For Cs2LiInCl6 (R-3m), we search for the share of Cs replaced by Rb that yields a lattice parameter c of 36.0145 Å, allowing a deviation of 0.0200 Å. Each trial is a calculation with r2SCAN in VASP. Runs can be made at 0, 25, 50, 75 and 100 %, but not at values in between or beyond these.

We begin at 50 %, where the calculation yields 36.1133 Å. So far the value is above the target. To learn which way to go, we make a second run at 25 %, and it returns 36.1837 Å. The linear estimate based on the two most recent runs is about 85 %. Since 75 % is the nearest setting available, we calculate there and find 36.0161 Å. The result is close enough to the target value of 36.0145 Å to fall within the tolerance, and the search is complete after three runs.

The runs described above are gathered in the table that follows, arranged in the order in which they were performed.

```
share replaced (%)    c (Å)
50                  36.1133
25                  36.1837
75                  36.0161
```